# Locating a crystal with a specified minimum direct gap among crystals that contain sulfur

Target: a minimum direct gap of 0.79 eV, within 0.08 eV, among 12 crystals that contain sulfur. Candidates are calculated sequentially with revPBE in GPAW. The geometries used here were obtained from an earlier relaxation with PBEsol. The mean atomic mass of each candidate is already known and is listed below.

```
candidate         mean atomic mass (u)
AlInCu2S4 (I-4)                  49.64
Zn2HgS3 (I-4m2)                  71.25
MgPbSeS (R3m)                    85.63
Zn3TeSeS (P3m1)                  72.46
Na6LiAgS4 (C2/m)                 31.75
Na6LiAuS4 (C2/m)                 39.17
CdZnS2 (P3m1)                    60.48
RuAsS (P2_1/c)                   69.35
Y3AgTeSeS3 (P-6)                 75.26
ZnIn2S4 (spinel)                 60.47
CdS (wurtzite)                   72.23
ZnCd6Te6S (Cm)                  109.82
```

The search draws on a trend seen in earlier results for crystals that contain sulfur, where a higher mean atomic mass mostly comes with a smaller minimum direct gap.

For the first candidate, Na6LiAgS4, the result is 2.83 eV. The result lies above the target. We therefore move to a higher mean atomic mass and try MgPbSeS (85.63 u), which gives 1.20 eV. As the value exceeds the target, a crystal with a higher mean atomic mass is chosen next. This is ZnCd6Te6S, at 109.82 u, and the result is 0.79 eV. This crystal meets the target of 0.79 eV, which concludes the search after three runs.